This part records a search among 10 crystals of space group Cmc2_1 for a band gap of 2.6 eV, within 0.1 eV. Each candidate was calculated on its own with PBE+D3 in GPAW. The geometries were relaxed with PBE in a separate step before I ran these calculations. The mean atomic mass of each candidate was already known. I list it below.

```
candidate  mean atomic mass (u)
Si2N2O                     20.0
CsKTe3                    111.0
Ge2N2O                     37.9
GeSn3C2                    75.5
Si3GeC2                    30.2
MgZnCdS3                   49.7
AlGa2N3                    34.7
MgZnCdO3                   41.7
MgZnCdS2O                  47.0
Ga2InN3                    49.4
```

The choice of candidates follows earlier results for crystals of space group Cmc2_1: there, those whose mean atomic mass is higher mostly have a band gap that is smaller. I started with MgZnCdS2O, whose band gap came out as 1.1 eV. Since the result was too low, the next candidate needed a lower mean atomic mass. I chose Si2N2O, with 20.0 u, and got 5.0 eV. A straight line through the last two results puts the target at a mean atomic mass of about 36.6 u. Of the candidates left, Ge2N2O comes nearest with 37.9 u, and it gave 2.6 eV. Since this result is within the tolerance, I stopped here. This is the crystal the search was for.